The task is to find which of 12 crystals that contain indium has a mean nearest-neighbour distance of 2.465 Å, within 0.060 Å. The mean nearest-neighbour distance is calculated for one candidate at a time with rev-vdW-DF2 in VASP. As a guide, the mean atomic mass of each candidate is tabulated below.

\begin{tabular}{lrr}
\hline
candidate & structure & mean atomic mass (u) \\
\hline
GaInSe2 & P4/ncc & 85.62 \\
AlIn2B3As6 & P-6 & 61.55 \\
GaIn2SeS3 & P3m1 & 67.79 \\
InB2N3 & Amm2 & 29.74 \\
Al4In2AsN5 & P3m1 & 40.21 \\
In2BiAs & P4mm & 128.39 \\
InS & C2/m & 73.44 \\
InCu & P4/nmm & 89.18 \\
In2ICl & Amm2 & 98.00 \\
In2SeS & Pm & 85.17 \\
ScInBiI & P-6m2 & 123.91 \\
In3B5N8 & Pmm2 & 31.91 \\
\hline
\end{tabular}

In earlier work on crystals that contain indium, crystals with a higher mean atomic mass have mostly shown a larger mean nearest-neighbour distance. The next candidate is chosen with this in mind.

1. First, In3B5N8 was calculated, giving 1.545 Å.
2. Too low. Following the rule of thumb, InCu was chosen next for its higher mean atomic mass of 89.18 u, and it gave 2.685 Å.
3. The straight line through the two latest results met the target at a mean atomic mass of about 78.13 u, and InS, at 73.44 u, was the nearest candidate left. It gave 2.564 Å.
4. Drawing a straight line through the previous two results pointed to a mean atomic mass of about 60.56 u. Among those left, AlIn2B3As6 (61.55 u) was closest. Its result was 2.109 Å.
5. A linear estimate from the last two results placed the target at a mean atomic mass of about 70.85 u. The nearest candidate left was GaIn2SeS3 (67.79 u), which gave 2.479 Å.

The result matches the target of 2.465 Å, so this is the crystal that was looked for. The search took five runs.